**Screening of crystals that contain oxygen by minimum direct gap**

Among 11 crystals that contain oxygen, a crystal with a minimum direct gap of 3.355 eV, within 0.100 eV, is sought. Calculations with HSE06 in VASP 6.6.1 are carried out for one candidate after another. Prior to these calculations, all structures were relaxed with PBE. The following table gives the known mean atomic mass of each candidate.

```json
[
  {"candidate": "Mg2TiGeO6 (R3)", "mean atomic mass (u)": 27},
  {"candidate": "Sr3MgNb2O9 (P-3m1)", "mean atomic mass (u)": 41},
  {"candidate": "Ba2TaBiO6 (Fm-3m)", "mean atomic mass (u)": 76},
  {"candidate": "TiO2 (Pbcn)", "mean atomic mass (u)": 27},
  {"candidate": "HfTiO4 (Pc)", "mean atomic mass (u)": 48},
  {"candidate": "CdO (zinc blende)", "mean atomic mass (u)": 64},
  {"candidate": "Mg3ZnO4 (P4/mmm)", "mean atomic mass (u)": 25},
  {"candidate": "Li2TaNbO6 (Amm2)", "mean atomic mass (u)": 38},
  {"candidate": "Ba2In2O5 (Ima2)", "mean atomic mass (u)": 65},
  {"candidate": "HfTiO4 (P2_1)", "mean atomic mass (u)": 48},
  {"candidate": "KSn2BiO6 (Amm2)", "mean atomic mass (u)": 58}
]
```

A trend known from earlier results for crystals that contain oxygen was used: a higher mean atomic mass mostly goes with a smaller minimum direct gap.

For the first candidate, Ba2In2O5, a value of 2.103 eV is found. With the result too low, HfTiO4 (Pc) is taken next, as its mean atomic mass of 48 u is lower. It gives 4.500 eV. A straight line through the last two results puts the target at a mean atomic mass of about 56 u. Of the remaining candidates, KSn2BiO6 comes closest with 58 u, and it gives 3.371 eV. The target 3.355 eV is thereby met, so this crystal was taken as the one looked for.